Calculations with PBEsol in GPAW are used to search 10 films that contain vanadium. The target is an ionisation energy of 4.87 eV, with a tolerance of 0.10 eV. One candidate is calculated at a time.

We begin with known results. Earlier calculations provide the mean nearest-neighbour distance of each candidate, as listed below.

```
candidate      crystal structure                   film  mean nearest-neighbour distance (Å)
VNiSi(110)          half-Heusler                  7.7 Å                               2.3004
KVSe2(001)                  C2/c                  7.8 Å                               2.5288
NbVBi2O8(100)              I-4m2                  7.4 Å                               1.8487
VGaC2(11-20)              P6_3mc                  8.3 Å                               1.8931
Hf3V2O10(001)                  –  8 Å, V at the surface                               1.9005
VMnSi2(100)                 P2_1                  4.6 Å                               2.2217
BiVO4(001)                I4_1/a                 11.6 Å                               1.8183
Cs2LiVS4(100)               Fddd                  7.3 Å                               2.4658
VSbTe4(100)               Pmn2_1                  3.6 Å                               2.5310
NbVO5(010)                    Cm                  7.4 Å                               1.7251
```

Earlier results for films that contain vanadium show a pattern. Those with a larger mean nearest-neighbour distance mostly have a lower ionisation energy. This guides the choice of candidates.

1. A first calculation, for KVSe2(001), gives an ionisation energy of 4.05 eV.
2. The value is too low. A smaller mean nearest-neighbour distance is called for, so VNiSi(110) comes next (2.3004 Å). The result is 4.89 eV.

This crystal meets the requirement, and the search ends.